Calculations with PBE in Quantum ESPRESSO are made, candidate by candidate, to find which of 13 crystals of two elements reaches a density of 2.284 g/cm³ within 0.300 g/cm³. For every candidate, the mean atomic mass is available in advance, as listed here.

| candidate | mean atomic mass (u) |
|---|---|
| AlPt (P4/mmm) | 111 |
| LuBi (rock salt) | 192 |
| MnAl (P4/mmm) | 41 |
| MgBe (Pmma) | 17 |
| HfTi3 (Pmmm) | 81 |
| YP (rock salt) | 60 |
| AlP (R-3m) | 29 |
| MoSn2 (P6_222) | 111 |
| BePd (CsCl type) | 58 |
| NbO2 (P4_2/mnm) | 42 |
| GeSn (Fmmm) | 96 |
| TiRh (CsCl type) | 75 |
| ZrB (rock salt) | 51 |

A trend is known from earlier results for crystals of two elements: a higher mean atomic mass mostly goes with a higher density. It is applied here to guide the choice. For YP, the first candidate, a density of 4.371 g/cm³ is obtained. As the last value lies above the target, AlP, with a lower mean atomic mass of 29 u, follows. It yields 2.244 g/cm³. This is the crystal that was looked for. The search is concluded after two runs.